**The c-axis lattice thermal conductivity at 300 K of ZrO2 (P4_2/nmc) as a function of pressure**

At which pressure does the c-axis lattice thermal conductivity at 300 K of ZrO2 (P4_2/nmc) reach 4.2 W/(m K), within 0.1 W/(m K)? Calculations with PBEsol in Quantum ESPRESSO 7.5 are used to answer this. Calculations are available at 0, 2.5, 5 and 7.5 GPa and at no other settings.

At 5 GPa, the starting point, the result is 6.0 W/(m K). This is too high. Since a single run does not show in which direction to move, a second run is made at 0 GPa. It gives 4.3 W/(m K). This lies within the tolerance of the target, and the search ends after two runs.